The question here is at which pressure the lattice parameter c of In2TeS (Fmmm) reaches 10.69 Å, within 0.04 Å. We answer it with PBEsol calculations in VASP. The available settings are limited to 0, 1, 2 and 4 GPa.

At 0 GPa, the first calculation yields 11.50 Å. Our current value is too high, and pressure usually shortens the lattice parameters. The search therefore moves to 1 GPa, which gives 11.19 Å. Drawing a straight line through the last two results, we expect the target near 2.6 GPa. We take the closest available setting, 2 GPa, and get 10.93 Å. The step was in the right direction, so we keep going and run at 4 GPa. The result is 10.67 Å. That is within the tolerance, so the search ends here. If we interpolate between the runs, the value would be exactly 10.69 Å at roughly 3.85 GPa.